### Matching a wanted density in TaW3Se8 (Pmm2) by changing the biaxial strain in the (010) plane

For TaW3Se8 (Pmm2), I look for the biaxial strain in the (010) plane at which the density comes to 9.236 g/cm³, within 0.020 g/cm³, using r2SCAN+D3(BJ) in VASP. Keep in mind that the setup allows -1.6, -0.8, 0, +0.8 and +1.6 % and nothing else.

At −1.6 %, the first run comes out at 9.287 g/cm³.

At this point the result is too high, and stretching a crystal usually lowers its density. That points to 0 %, and the run there gives 9.047 g/cm³.

The target lies between the results at −1.6 % and 0 %, so I try −0.8 %, which lies between them. It gives 9.165 g/cm³.

Although 9.236 g/cm³ falls between the results for the neighbouring settings −1.6 % and −0.8 %, neither of them comes within the tolerance, so the search ends without a match. Of the two, −1.6 % comes closest with 9.287 g/cm³, and interpolating linearly between them puts the target near −1.27 %.

You can find every run from above in this table, kept in the order in which I made them.

| strain (%) | density (g/cm³) |
|---|---|
| −1.6 | 9.287 |
| 0 | 9.047 |
| −0.8 | 9.165 |